We searched for the biaxial strain in the (110) plane that gave In2CdO4 (spinel) a volume per atom of 14.207 Å³, within 0.020 Å³. The calculations used PBE in VASP. Runs were possible only at -3, -2, -1 and 0 %.

A first run at 0 % came out at 14.511 Å³.

We had a value that was too high. The physics was clear: stretching a crystal usually gives it more volume. So -2 % came next. Its result was 14.214 Å³. The target was 14.207 Å³, and this result fell within the tolerance. The search ended.